## Screening point defects in crystals that contain oxygen for a target gap between filled and empty levels

To identify which of 10 point defects in crystals that contain oxygen has a gap between filled and empty levels of 1.082 eV, within 0.040 eV, candidates are calculated singly with r2SCAN+rVV10 in VASP 6.6.1.

The table lists the distance to the site's neighbours of the candidates, as obtained in earlier calculations.

| candidate | crystal structure | defect | mean distance to neighbours (Å) |
|---|---|---|---|
| LiAlO2 | R-3m | Cd-doped, cell of 64 atoms | 2.29 |
| Ba2TaAlO6 | P4/mmm | Pb-doped, cell of 40 atoms | 2.28 |
| BaZrO3 | cubic perovskite | In-doped, cell of 40 atoms | 2.15 |
| ZrTi2Pb3O9 | Pmm2 | Sb-doped, cell of 30 atoms | 2.55 |
| Ba2ZrHfO6 | Fm-3m | 25% V | 2.01 |
| CuSiO3 | Pmma | Ag-doped, cell of 40 atoms | 2.07 |
| La2SiO5 | P2_1/c | Sb-doped, cell of 32 atoms | 1.96 |
| CeO2 | fluorite | P-doped, cell of 24 atoms | 2.54 |
| Bi2SeO5 | Aem2 | Hf-doped, cell of 32 atoms | 2.06 |
| Ba2H3NO6 | P-62m | Y-doped, cell of 24 atoms | 2.60 |

The choice of candidates follows a trend seen in earlier results for point defects in crystals that contain oxygen, where a larger distance to the site's neighbours mostly goes with a smaller gap between filled and empty levels.

For Ba2ZrHfO6 with 25% V, the first candidate, the gap between filled and empty levels comes out as 0.755 eV. Too low. Moving to a smaller distance to the site's neighbours, the next candidate is Sb-doped La2SiO5 (1.96 Å), with a result of 1.061 eV. This lies inside the tolerance, which identifies this crystal as the one sought.